### Which of the crystals that contain gallium reaches the wanted band gap

Which of 12 crystals that contain gallium has a band gap of 4.372 eV, within 0.100 eV? The candidates were calculated one at a time with LDA in Quantum ESPRESSO to answer this.

Known from earlier work, the formation energy of each candidate appears in the table below.

| candidate | formation energy (eV/atom) |
|---|---|
| V2Ga (I4/mmm) | -0.23 |
| Ga2AsP (I-42d) | -0.36 |
| Ga5SbAs2P2 (R3m) | -0.27 |
| Ga2AsP (R3m) | -0.35 |
| Sc2AlGaO6 (R3) | -3.34 |
| Y2ScGaN4 (R-3m) | -1.64 |
| Al2GaIn3N6 (P31m) | -0.71 |
| La2GaInO6 (R-3) | -2.93 |
| GaP (wurtzite) | -0.40 |
| Ga6AsP2N3 (P31m) | -0.27 |
| Mn2CrGaN (P4/mmm) | -0.47 |
| ScGa3O6 (R3) | -2.60 |

Since earlier results for crystals that contain gallium mostly pair a higher formation energy with a smaller band gap, candidates were chosen with this in mind.

The search begins with Ga2AsP (I-42d), which gives a band gap of 1.159 eV.

To raise the value, the search moves to a lower formation energy and takes ScGa3O6 (-2.60 eV/atom), which gives 3.575 eV.

Drawing a straight line through the last two points gives a formation energy of roughly -3.34 eV/atom for the target, and the nearest remaining candidate, Sc2AlGaO6 (-3.34 eV/atom), yields 4.409 eV.

That matches 4.372 eV within the tolerance, so this crystal is the one being looked for.